This search looked for a crystal among 10 crystals that contain zirconium with a formation energy of −0.82 eV/atom, within 0.07 eV/atom. The formation energy was computed one candidate at a time, with PBEsol in VASP. For each candidate, the volume per atom was known from earlier calculations. The values were as follows.

| candidate | volume per atom (Å³) |
|---|---|
| Lu2ZrB6 (R-3m) | 10.600 |
| ZrHf2Ti2N5 (R3m) | 10.638 |
| Zr5HfSi2O16 (I-4m2) | 10.443 |
| ZrAgTeSe (R3m) | 22.798 |
| Zr4SiGe3 (Pmm2) | 20.634 |
| ZrTaC2 (P-4m2) | 14.861 |
| ZrTi3Si4 (Pm) | 15.261 |
| ZrHfSe4 (I-4m2) | 25.301 |
| ZrTiN2 (P-3m1) | 10.927 |
| Zr2CoNiO6 (R3) | 11.209 |

For crystals that contain zirconium, earlier results had shown that a larger volume per atom mostly went with a higher formation energy. The next candidate was chosen with this in mind.

1. The first calculation was for Zr2CoNiO6, and the result was −2.25 eV/atom.
2. The value was too low. The next candidate therefore had a larger volume per atom: Zr4SiGe3, with 20.634 Å³, which gave −0.59 eV/atom.
3. Because the result was too high, the search turned to a smaller volume per atom. ZrTi3Si4, with a volume per atom of 15.261 Å³, gave −0.87 eV/atom.

This identified the crystal that had been sought, so no more candidates were checked.